Which of the crystals that contain yttrium comes closest to the wanted effective electron mass

The goal is a crystal with an effective electron mass of 0.164 mₑ, within 0.040 mₑ, from among 11 crystals that contain yttrium. Each candidate is computed separately using PBE in VASP 6.6.1.

Earlier calculations provide the following band gap for the candidates.

```
candidate  structure  band gap (eV)
Y2In3BN6          Cm           0.38
Y2AlGaN4        Pmm2           1.22
Y2Sc4InN7        R3m           0.35
Y3Sc4GaN8         Pm           0.38
YGa2InO6          Cm           1.97
YAl6GaO12         P1           3.72
LuYV2O8          I-4           2.57
Y2ZrHfO7        Imma           3.06
LuYO3         I4/mcm           2.60
Y2Te2O         P-6m2           0.56
YScGaN3         Pmmm           0.89
```

In earlier results for crystals that contain yttrium, the band gap and the effective electron mass mostly rise together: a larger band gap comes with a larger effective electron mass. The search uses this.

Starting with YGa2InO6, the result is 0.268 mₑ. Since the value is too high, the search moves to a smaller band gap. Y2AlGaN4, with 1.22 eV, gives 0.601 mₑ. The value for Y2AlGaN4 went against the rule of thumb, away from the target. This shows that the band gap does not account for everything. The search carries on. A value above the target calls for a smaller band gap. The choice is Y2In3BN6, whose band gap is 0.38 eV, and its result is 0.159 mₑ. This is the crystal sought. The search ends after three runs.